Using PBE+D3(BJ) in VASP, we seek the pressure for which the change in volume per atom of Zn2Cd3Sn3O8 (P4mm) comes to -11.05 %, allowing a tolerance of 0.60 %. Only the settings 1, 2, 3 and 4 GPa were available for the calculations, and any answer must be drawn from them.

We begin at 4 GPa, which yields -16.30 %. With the first run at a limit of the range and its value too low, the search could move in one direction only. It turned next to 2 GPa, and the result was -8.18 %. Following a linear estimate of about 2.7 GPa from the last two runs, we take the closest available setting, 3 GPa, which gives -10.89 %. The value is therefore acceptable, and the search concludes after three runs in total.